This section locates the share of Cu replaced by V at which the calculated distance to the site's neighbours of Cu (fcc) equals 2.5712 Å, within 0.0009 Å. All runs use r2SCAN in the unnamed plane-wave code. The accessible settings are restricted to 0, 3.7, 6.25 and 12.5 %.

The search begins at 3.7 %, with a result of 2.5594 Å. With the result below the target and only one point available, a run at 6.25 % tests the direction. It returns 2.5685 Å.

The result moved toward the target without reaching it. A run further on, at 12.5 %, returns 2.5708 Å. No further adjustment is required, as this result meets the tolerance.